Among 14 films that contain arsenic, we look for an ionisation energy of 5.223 eV within 0.030 eV, running PBE calculations in GPAW 26.7.0 with local orbitals for one candidate at a time.

Earlier calculations provide the band gap of each candidate, listed below.

\begin{tabular}{lrrr}
\hline
candidate & crystal structure & film & band gap (eV) \\
\hline
AlIn2AsP2(100) & Imm2 & 4.2 Å & 1.963 \\
In2AsN(11-20) & P3m1 & 5.9 Å & 0.360 \\
GaAs(11-20) & wurtzite & 4.1 Å & 1.852 \\
MgSnAs2(110) & I-42d & 6.5 Å & 0.483 \\
AlGaIn2As4(010) & Cm & 6.3 Å & 0.487 \\
In6BiSb3As2(11-20) & – & 7 Å, As at the surface & 0.391 \\
TiSnAs2Te2(100) & Imm2 & 3.6 Å & 0.652 \\
BeGeAsP(11-20) & R3m & 7.6 Å & 0.372 \\
Al10Ga5As9P6(100) & – & 10 Å, P at the surface & 0.876 \\
Al2AsP(11-20) & P3m1 & 4.0 Å & 2.108 \\
InAuAsCl(100) & Pmn2\_1 & 4.1 Å & 1.107 \\
AlAs(10-10) & wurtzite & 7.0 Å & 1.656 \\
B2AsN(010) & C2/m & 5.2 Å & 0.286 \\
Li3Be5Ag2As5(100) & – & 9 Å, Ag at the surface & 0.538 \\
\hline
\end{tabular}

Earlier results for films that contain arsenic show that those with a larger band gap mostly have a higher ionisation energy, and this guides the choice. The first candidate is AlGaIn2As4(010), and its ionisation energy comes out at 4.963 eV. The result is too low, so we move to a crystal with a larger band gap: InAuAsCl(100), with 1.107 eV. It gives 5.431 eV. The linear estimate through the last two points is a band gap of 0.831 eV. The nearest candidate still open is Al10Ga5As9P6(100), with 0.876 eV. The result is 5.234 eV. This is the crystal in question, and the search ends after three runs.